# Finding a crystal with a required density among crystals of space group P3m1 that contain oxygen

The task is to find, among 13 crystals of space group P3m1 that contain oxygen, a crystal whose density is 6.27 g/cm³, allowing a deviation of 0.20 g/cm³. We calculate the candidates one after another with PBEsol in VASP. We already know the mean atomic mass of all candidates. It is listed below.

<table>
<tr><th>candidate</th><th>mean atomic mass (u)</th></tr>
<tr><td>In2CO</td><td>64.41</td></tr>
<tr><td>Tl2CO</td><td>109.19</td></tr>
<tr><td>LaGd2YO6</td><td>63.83</td></tr>
<tr><td>ScAgO2</td><td>46.21</td></tr>
<tr><td>HfSiGe2O8</td><td>39.99</td></tr>
<tr><td>Ga2CO</td><td>41.86</td></tr>
<tr><td>Li4SO3</td><td>13.48</td></tr>
<tr><td>Lu2YSc3O9</td><td>47.85</td></tr>
<tr><td>GaCuSO</td><td>45.33</td></tr>
<tr><td>Cu3SnO4</td><td>46.67</td></tr>
<tr><td>ScBi3O6</td><td>76.79</td></tr>
<tr><td>La2LuScO6</td><td>59.37</td></tr>
<tr><td>Zn7CdO8</td><td>43.63</td></tr>
</table>

Earlier results for crystals of space group P3m1 that contain oxygen show that those with a higher mean atomic mass mostly have a higher density. We use this trend to guide our choice.

1. The first candidate is In2CO, with a calculated density of 6.54 g/cm³.
2. This is too high, so we next choose a crystal with a lower mean atomic mass: La2LuScO6, whose mean atomic mass is 59.37 u. It gives 7.13 g/cm³.
3. Here the rule of thumb fails: the result for La2LuScO6 is further from the target. The mean atomic mass is a useful guide, but not a complete one. Since the value is too high, the next candidate should have a lower mean atomic mass. We take Lu2YSc3O9 (47.85 u) and find 6.71 g/cm³.
4. Assuming a straight line through the two most recent points, the target should correspond to a mean atomic mass of about 35.78 u. We therefore calculate HfSiGe2O8, whose mean atomic mass of 39.99 u is closest, and obtain 3.03 g/cm³.
5. From a straight line through the last two results we estimate a mean atomic mass of about 46.91 u. The best match among the remaining crystals is Cu3SnO4 (46.67 u), for which we find 6.21 g/cm³.

This crystal meets the target within the tolerance, which concludes the search.